This search determines the strain along [100] under uniaxial stress that brings the mean nearest-neighbour distance of TiPdSi2 (Pmn2_1) to 2.545 Å, within 0.001 Å. Calculations use PET-MAD-S 1.6 and are performed in UPET. Runs are available only at the following settings: 0, +1, +2 and +3 %.

At 0 %, the calculated value is 2.535 Å. As stretching a crystal usually moves its atoms apart, a value that is too low indicates on which side to continue. The next run uses +2 % and yields 2.554 Å. A straight line through the two most recent results crosses the target at approximately +1.1 %. Calculated at +1 %: 2.544 Å. The search is terminated: the tolerance is satisfied after three runs.